**Pressure as a control on the minimum direct gap of NaLiI6O16 (P-4)**

To determine the pressure that gives NaLiI6O16 (P-4) a minimum direct gap of 3.99 eV (within 0.02 eV), I performed calculations with HSE06+D3(BJ) in the unnamed code. The geometries come from an earlier relaxation with PBE. The available data are limited to the settings 0, 2.5, 5 and 10 GPa.

The run at 0 GPa, with which I began, gives 4.34 eV. I began at one end of the range of settings, and the result there was too high. All remaining candidates lie on the opposite side, so the second run uses 5 GPa. It gives 3.99 eV. This lies within the tolerance of the target, so I end the search here, after two runs.